# Crystals that contain phosphorus screened for a target Fermi velocity

One candidate at a time, optB88-vdW calculations in VASP are used to find which of 9 crystals that contain phosphorus reaches a Fermi velocity of 6.78 ×10⁵ m/s, to within 0.10 ×10⁵ m/s.

Earlier calculations give the mean nearest-neighbour distance of all candidates. They are collected in the following table.

```
candidate  structure  mean nearest-neighbour distance (Å)
NbP          WC type                                2.553
MoP          WC type                                2.470
TaP          WC type                                2.548
AlAsPN          Pmm2                                2.105
AlBPN           Pmm2                                1.796
WP           WC type                                2.476
Hg2PCl          P3m1                                2.582
Hf2PC           R-3m                                2.416
ScGaP2          R-3m                                2.616
```

Previous results show that, for crystals that contain phosphorus, the mean nearest-neighbour distances and Fermi velocities mostly move in opposite directions: a larger mean nearest-neighbour distance goes with a lower Fermi velocity. The choice was made accordingly.

The search begins with WP, which gives 6.44 ×10⁵ m/s.

This is too low, so a crystal with a smaller mean nearest-neighbour distance is taken next: Hf2PC, with 2.416 Å. It gives 6.78 ×10⁵ m/s.

This crystal is the one sought, and the search ends here.